# Adjustment of biaxial strain in the (010) plane to reach a specified in-plane stress for CdHg3O4 (Pm)

The biaxial strain in the (010) plane at which the in-plane stress of CdHg3O4 (Pm) reaches -1.756 GPa, within 0.300 GPa, is determined from HSE06+D3(BJ) calculations performed with the unnamed code. Runs could be performed at -2, -1, +1 and +2 % only.

At -2 %, a value of -3.995 GPa is obtained.

-1 % was tried next, because the value so far was too low and more stretching needs more tensile stress. It gave -1.803 GPa. The target of -1.756 GPa is thus met within the tolerance, and no further runs were required.